Out of 14 crystals that contain magnesium, we want the one with a maximum atomic spin moment of 4.282 μB, within 0.100 μB. Calculations use PBEsol in Quantum ESPRESSO 7.5 and treat one candidate at a time. Earlier calculations give the volume per atom of each candidate, as listed in the table below.

```
candidate   structure  volume per atom (Å³)
MgMnTe2         P-3m1                 24.59
MgNiO2           R-3m                  9.11
LaMg2Ni9         R-3m                 13.18
MgCoO2           P3m1                 11.36
Mg2Mn3O8         C2/m                 10.01
Mg2FeF6         Fm-3m                 11.48
Mg2VBiN4        I-4m2                 11.14
MgFeO3            R-3                  9.41
MgMnTeSe         Pmm2                 28.35
KMgNiIO6         P312                 15.03
MgCuO2          P-4m2                 10.62
MgMn3Te4        P-43m                 31.41
MgSc4MnSe8      F-43m                 23.93
MgMnGe         P4/nmm                 15.76
```

Earlier results for crystals that contain magnesium show that those with a larger volume per atom mostly have a larger maximum atomic spin moment. We use this to decide which candidate to try next.

We start with MgFeO3 and obtain 1.583 μB. As the value falls short of the target, the next candidate is chosen with a larger volume per atom. This is MgSc4MnSe8 (23.93 Å³), which yields 4.067 μB. A linear estimate from the last two points suggests a volume per atom near 25.19 Å³. The closest remaining candidate is MgMnTe2, at 24.59 Å³, which gives 4.280 μB. We have found the crystal we were looking for, after three runs.